I wanted to know at which pressure the lattice parameter a of ZrTiPb2O6 (P4/mmm) reaches 5.695 Å, within 0.004 Å. I answered this with calculations using PET-OMat-S in UPET 0.3.1. Only the settings 0, 2.5, 5 and 7.5 GPa are open to calculation here.

At 0 GPa, the first run gives 5.750 Å.

The current value is too high. From physics, pressure usually shortens the lattice parameters. The next setting is therefore 5 GPa, and there the value is 5.696 Å. With this result the search is finished, after two runs in total.